For La2TeS2 (I4/mmm), we ask which pressure gives a minimum direct gap of 0.869 eV, with a tolerance of 0.020 eV, and answer it with PBEsol runs in Quantum ESPRESSO 7.5. Runs can be performed at 0, 2, 4 and 6 GPa, but not at any intermediate setting.

We start at 0 GPa, which gives 1.121 eV.

The first run used an end setting of the range and gave a value that is too high, so only settings on one side remain. We therefore continue with 2 GPa, which gives 0.985 eV.

A linear estimate from the last two results points to about 3.7 GPa, so we run at 4 GPa and obtain 0.861 eV.

The result falls within the tolerance, and no further runs are needed.

Here is the full list of runs, in the same order as they were made.

```
pressure (GPa)  minimum direct gap (eV)
0                                 1.121
2                                 0.985
4                                 0.861
```